We run the unnamed code with PBE on AgInTe2 (chalcopyrite) and change the uniaxial strain along x until the volume per atom lands on 35.84 Å³, within 0.05 Å³. The runs are limited to 0, +0.75, +1.5, +2.25 and +3 %, and nothing in between.

The first run, at 0 %, gives 35.06 Å³. Right now we are too low. Here the physics helps: stretching a crystal usually gives it more volume. That points us to +1.5 %, which gives 35.58 Å³. Fitting a straight line to the last two results, we land at roughly +2.25 %. The closest setting is +2.25 %, and there we get 35.84 Å³. We are within the tolerance now, so we can stop. In total it takes three runs.